### Searching crystals of three elements for a target maximum zone-centre phonon frequency without LO shift

I searched 11 crystals of three elements for a maximum zone-centre phonon frequency without LO shift of 209.7 cm⁻¹, allowing 20.0 cm⁻¹ either way, calculating one candidate at a time with MACE-MPA-0 in MACE 0.3.16.

Here are the candidates with their mean atomic mass, which I had before the search.

| candidate | mean atomic mass (u) |
|---|---|
| TaCrP2 (P3m1) | 73.7 |
| SiGe5N8 (I-4) | 35.9 |
| CaTaO3 (cubic perovskite) | 53.8 |
| GePb3O4 (I4mm) | 94.8 |
| TaNb2C3 (Immm) | 67.1 |
| Ba4Se3O (Pm-3m) | 100.3 |
| Al7CoW4 (Imm2) | 81.9 |
| Fe2PI (R-3m) | 67.4 |
| Mn6CoMo (P-6m2) | 60.6 |
| Ti3W2Si3 (P6_3/mcm) | 74.4 |
| Fe3Pd4Pt (P4/mmm) | 98.5 |

Among crystals of three elements, the earlier calculations mostly pair a higher mean atomic mass with a lower maximum zone-centre phonon frequency without LO shift. I applied this rule only to crystals of three elements when choosing the next candidate.

I started with Ti3W2Si3, whose maximum zone-centre phonon frequency without LO shift came out as 419.8 cm⁻¹.

The result was above the target, so the next run was GePb3O4, with its higher mean atomic mass of 94.8 u. It gave 460.1 cm⁻¹.

The result for GePb3O4 moved away from the target, against the rule of thumb, so the mean atomic mass is not all that counts here. I carried on with the search regardless. To bring the value down, I turned to a crystal with a higher mean atomic mass. That was Ba4Se3O, at 100.3 u, which gave 135.7 cm⁻¹.

Following a straight line through the last two results leads to a mean atomic mass of about 99.0 u. I ran Fe3Pd4Pt, the nearest remaining candidate at 98.5 u, and obtained 214.2 cm⁻¹.

The value is close enough to 209.7 cm⁻¹, so this crystal is the one I wanted, found after four runs.